At which biaxial strain in the (0001) plane does the band gap of In2O3 (R-3c) reach 2.991 eV, within 0.020 eV? We answer this with PBE0@PBE calculations in GPAW 26.7.0. All structures enter these calculations after a prior relaxation with PBE. The setting must come from the list -1, 0, +1 and +2 %, as these are the only values at which a run is possible.

The search opens with a run at 0 %. It yields 3.105 eV. The result lies above the target. Since a single run does not show the direction, we try -1 % next and obtain 3.170 eV.

From a linear estimate through the last two points, the target lies at about +1.8 %. At +2 %, the closest available setting, the calculation gives 2.850 eV. Drawing a straight line through the last two results, we expect the target at about +0.7 %. The nearest setting we can use is +1 %, which yields 2.982 eV. This lies within the tolerance, and the search ends after four runs.

For reference, the next table gathers all of these runs in the sequence in which they were performed.

| strain (%) | band gap (eV) |
|---|---|
| 0 | 3.105 |
| -1 | 3.170 |
| 2 | 2.850 |
| 1 | 2.982 |